# Finding the biaxial strain in the (001) plane that gives ZrHfO4 (I4_1/a) the wanted band gap

Using PBE in GPAW 26.7.0, I search for the biaxial strain in the (001) plane at which the band gap of ZrHfO4 (I4_1/a) equals 3.96 eV, within 0.03 eV. I can only run the calculation at the following settings: 0, +1, +2 and +3 %.

I begin at +1 %, which gives 4.14 eV. The value so far is too high, but I do not yet know which way to go. A second run at 0 % gives 4.32 eV.

The linear estimate from the last two runs puts the target at about +2.0 %. The nearest setting I can use is +2 %, and there I get 3.96 eV. This result lies within the tolerance of the target value, so no further run is needed.

To close, I list the runs described above in the table below, kept in the order in which I ran them.

```
strain (%)  band gap (eV)
1                    4.14
0                    4.32
2                    3.96
```